Which of 12 films with (010) faces that contain oxygen has an ionisation energy of 5.886 eV, within 0.200 eV? Candidates are calculated one after another with LDA, run in Quantum ESPRESSO. Earlier calculations give the following values of mean nearest-neighbour distance for the candidates.

```
candidate        crystal structure    film  mean nearest-neighbour distance (Å)
ZrHfO4(010)                     Pc  15.0 Å                               2.0486
Sr3Ca2O5(010)                 C2/m   5.2 Å                               2.3076
Ta2O5(010)                    Cmmm  12.9 Å                               1.9185
BaSrCuO3(010)                 Imm2   8.0 Å                               2.0827
HfTiO4(010)                     Pc   9.8 Å                               1.8829
Li3Zn2SbO6(010)               C2/m   9.0 Å                               1.9800
NbAlO4(010)                   Cmmm   9.7 Å                               1.8823
TiO2(010)                     Pnma   9.2 Å                               1.8055
TiSiO4(010)                   Cmmm   9.4 Å                               1.8044
HfO2(010)                   P2_1/c  10.3 Å                               2.0120
ZrTiO4(010)                     Pc  14.8 Å                               1.9007
KNO3(010)                     Pnma   5.3 Å                               1.5365
```

Previous results for films with (010) faces that contain oxygen indicate that a larger mean nearest-neighbour distance mostly comes with a lower ionisation energy. Candidates were chosen with this in mind.

For TiO2(010), taken first, the ionisation energy is 7.644 eV.

To bring the result down, HfO2(010) is calculated next, with a larger mean nearest-neighbour distance of 2.0120 Å. It gives 3.861 eV.

The last two results, joined by a straight line, point to a mean nearest-neighbour distance of about 1.9015 Å. Nearest among those left is ZrTiO4(010) (1.9007 Å), which gives 7.522 eV.

A straight line through the last two results puts the target at a mean nearest-neighbour distance of about 1.9504 Å. Of those left, Li3Zn2SbO6(010) comes nearest (1.9800 Å) and gives 6.048 eV.

With this, a crystal matching the target of 5.886 eV is identified. The search ends here.